We search 15 crystals that contain oxygen for a volume per atom of 10.34 Å³, within 0.20 Å³. The calculations use LDA in VASP. One candidate is done at a time.

The table gives the mean atomic mass, known for all candidates.

```
candidate,mean atomic mass (u)
Hf2SiSnO8 (I-4m2),52.65
MnCdO2 (P3m1),49.84
ZrGeO4 (R-3m),37.98
MnAuC2O6 (R-3),37.19
LiTi2BiO6 (R3),40.76
TiPbBi2O6 (R3),76.90
ZrHfO4 (I4_1/a),55.62
Sb2IBrO2 (P4mm),80.39
BaTi2PbO6 (I4mm),53.63
YAl3O6 (R3),26.58
SiGeSn2O8 (C2/m),38.84
Ga2O3 (C2/m),37.49
GaInCdO4 (R3m),51.56
SrCdO2 (R-3m),58.01
IrWO4 (Cmmm),73.34
```

In crystals that contain oxygen, the volume per atom is mostly larger where the mean atomic mass is higher. Earlier results show this, and we use it to choose. For Sb2IBrO2, the first candidate, the calculation gives 20.42 Å³. The last result is too high. So a crystal with a lower mean atomic mass is next: YAl3O6, with 26.58 u. It gives 9.38 Å³. A straight line through the last two results puts the target at a mean atomic mass of about 31.26 u. Of the candidates left, MnAuC2O6 comes nearest, at 37.19 u. It gives 10.20 Å³. The tolerance is met, so this is the crystal we wanted.